We look for a crystal with a bulk modulus of 221.39 GPa, give or take 6.00 GPa, among 11 crystals that contain carbon. The bulk modulus is computed for one candidate after another, with PET-OMAD-S in UPET.

The table below lists the formation energy for each candidate, taken from earlier calculations.

| candidate | structure | formation energy (eV/atom) |
|---|---|---|
| Si4Ge4SnC | Cm | 0.17 |
| Si9GeC2 | Pm | 0.14 |
| Ti4HgPbC2 | P-6m2 | -0.68 |
| SrB2C2 | I4/mcm | -0.31 |
| HfSiGeC | P3m1 | -0.09 |
| HfAlC2 | P4/mmm | -0.11 |
| CsRb3Pd2C4 | Cm | 0.08 |
| TaW2CN2 | Amm2 | -0.52 |
| ZrHfCN | P4/mmm | -1.52 |
| Ta6AlSiC4 | P-6m2 | -0.63 |
| Si12GeC3 | Pm | 0.22 |

Past results for crystals that contain carbon point the way: a higher formation energy has mostly come with a lower bulk modulus, and the choice follows from that.

1. The first candidate is CsRb3Pd2C4, and its bulk modulus comes out as 33.22 GPa.
2. Below the target. Ta6AlSiC4 has a lower formation energy, -0.63 eV/atom, and gives 222.27 GPa.

With that, the crystal we were after is found, after two runs.